This search goes through 12 crystals of two elements, one at a time, until one shows an effective hole mass of 0.199 mₑ within 0.030 mₑ. Method: GLLB-SC in GPAW 26.7.0. The crystal structures had been relaxed with HSE06 before these calculations. Band gap of each candidate, from earlier calculations:

| candidate | structure | band gap (eV) |
|---|---|---|
| MgSe | zinc blende | 5.0 |
| BaO | rock salt | 4.6 |
| SnS2 | Fd-3m | 2.5 |
| GeS2 | I-42d | 4.4 |
| ZnTe | zinc blende | 1.9 |
| MgSe | wurtzite | 5.0 |
| ZnS | P6_3mc | 3.6 |
| PbTe | rock salt | 1.5 |
| GeC | zinc blende | 2.7 |
| BaSe | CsCl type | 3.0 |
| Ta2O5 | C2/m | 5.8 |
| SiGe | P-6m2 | 0.8 |

For crystals of two elements, earlier calculations found a larger effective hole mass mostly where the band gap is larger. The next candidate is picked on that basis. The search begins with Ta2O5, whose effective hole mass is 1.385 mₑ. Since the value is too high, SiGe is tried next for its smaller band gap of 0.8 eV. It gives 0.200 mₑ. That matches the target of 0.199 mₑ within the tolerance. Search done after two runs.